**A target density sought within crystals of space group P6/mmm**

The aim is to identify, among 12 crystals of space group P6/mmm, one whose density equals 5.3 g/cm³ within 0.6 g/cm³. Each candidate is calculated separately in VASP using LDA. The mean atomic mass of each candidate is already known and is listed below.

| candidate | mean atomic mass (u) |
|---|---|
| MgB2 | 15.31 |
| La2O3 | 65.16 |
| W | 183.84 |
| V | 50.94 |
| Ru | 101.07 |
| ZrH2 | 31.08 |
| Os | 190.23 |
| BaAu2 | 177.09 |
| SiTe | 77.84 |
| LaGa2 | 92.79 |
| Sb | 121.76 |
| WB2 | 68.49 |

Earlier results for crystals of space group P6/mmm show that those with a higher mean atomic mass mostly have a higher density. This trend guides the choice of the next candidate.

1. For the first candidate, LaGa2, the calculation yields 6.9 g/cm³.
2. With the value too high, SiTe is chosen next for its lower mean atomic mass of 77.84 u. The calculation returns 5.6 g/cm³.

This is close enough to the target of 5.3 g/cm³, and the search concludes with this crystal after two runs.